This section searches for the pressure at which Li4HgGeO4 (C2/m) has a volume per atom of 10.228 Å³, within 0.060 Å³. The runs use PBEsol in VASP 6.6.1. At present, the runs are limited to 0, 3, 6 and 12 GPa.

The first run, at 0 GPa, gives 10.680 Å³.

The value so far is too high. Since pressure lowers the volume per atom, the next run uses 6 GPa, which gives 9.931 Å³.

Drawing a straight line through the last two results puts the target near 3.6 GPa. The closest setting on offer, 3 GPa, gives 10.265 Å³.

That result is close enough to 10.228 Å³, and the search stops after three runs.

For reference, the runs described above appear in the following table in the sequence in which they were performed.

```
pressure (GPa),volume per atom (Å³)
0,10.680
6,9.931
3,10.265
```